# Adjusting shear strain between [001] and [110] to set the minimum optical phonon frequency of BaSnO3 (cubic perovskite)

The aim is to find the shear strain between [001] and [110] at which the minimum optical phonon frequency of BaSnO3 (cubic perovskite) equals 109.7 cm⁻¹ to within 0.6 cm⁻¹. Calculations were performed with PBE in the unnamed code. The computed settings are restricted to 0, +1.2, +2.4 and +3.6 %.

The first run, at +3.6 %, gives 100.9 cm⁻¹. An end setting was used first and its value is too low. Only one side is left to search, and +1.2 % comes next, with 109.6 cm⁻¹. This value lies within the tolerance of the target, and the search stops here.